Out of 11 films that contain silicon, we wanted the one whose work function is 4.73 eV, give or take 0.03 eV. Each candidate was calculated in turn with PBE, using VASP.

The table below lists the mean nearest-neighbour distance for each candidate, as known from earlier calculations.

| candidate | crystal structure | film | mean nearest-neighbour distance (Å) |
|---|---|---|---|
| HfPtSi(010) | Pnma | 3.9 Å | 2.563 |
| RuSi(110) | CsCl type | 10.4 Å | 2.494 |
| Ir2SiGe(100) | P2_1 | 9.7 Å | 2.485 |
| W2MoSi6(001) | C222 | 6.6 Å | 2.536 |
| TaReSi4(100) | C2/m | 15.8 Å | 2.548 |
| CoPdSi2(100) | P2_1 | 4.6 Å | 2.351 |
| CoNi2Si6(100) | Immm | 5.7 Å | 2.318 |
| NiPdSiGe(010) | Pmn2_1 | 17.1 Å | 2.386 |
| Al2Si(10-10) | CdI2 type | 12.3 Å | 2.688 |
| Ti2PdPtSi4(010) | – | 13 Å, Pd at the surface | 2.500 |
| TaWSi4(100) | Cmmm | 9.2 Å | 2.592 |

Among films that contain silicon, a larger mean nearest-neighbour distance has mostly gone with a smaller work function in earlier results. I used that to guide the choice.

The first candidate is Al2Si(10-10), and its work function comes out at 4.22 eV. The value is too low. Going to a smaller mean nearest-neighbour distance leads to Ir2SiGe(100) at 2.485 Å, which gives 4.63 eV. That is too low, so the next candidate should have a smaller mean nearest-neighbour distance: NiPdSiGe(010), with a mean nearest-neighbour distance of 2.386 Å. It gives 4.71 eV. This crystal is the answer, since its result is within the tolerance of the target.